We search 14 crystals of space group P3m1 for a maximum zone-centre phonon frequency without LO shift of 708.0 cm⁻¹ within 30.0 cm⁻¹, calculating each candidate separately with PET-OMAD-S in UPET 0.3.1.

Each candidate comes with a known mean atomic mass, listed below.

| candidate | mean atomic mass (u) |
|---|---|
| CuAgPdBi | 121.70 |
| Ge3Sn | 84.15 |
| Zr2VCN2 | 45.57 |
| GaBN2 | 27.14 |
| HfMoAsC | 90.34 |
| ZnCd2TeS2 | 80.32 |
| MgHg3Te2S2 | 118.17 |
| MgCd2S3 | 57.55 |
| Cd2HgS3 | 86.93 |
| Si7Ge | 33.65 |
| Sc2GaInN4 | 41.31 |
| CuAgAuSn | 121.77 |
| BaGaGeH | 70.17 |
| AlWCN | 59.21 |

In earlier results, crystals of space group P3m1 whose mean atomic mass is higher mostly show a maximum zone-centre phonon frequency without LO shift that is lower. The choice of candidates relies on this. The search begins with CuAgAuSn, which gives 218.1 cm⁻¹. That is too low, so the next candidate has a lower mean atomic mass: AlWCN, at 59.21 u. It gives 722.9 cm⁻¹. With 722.9 cm⁻¹, AlWCN meets the target of 708.0 cm⁻¹. The search takes two runs.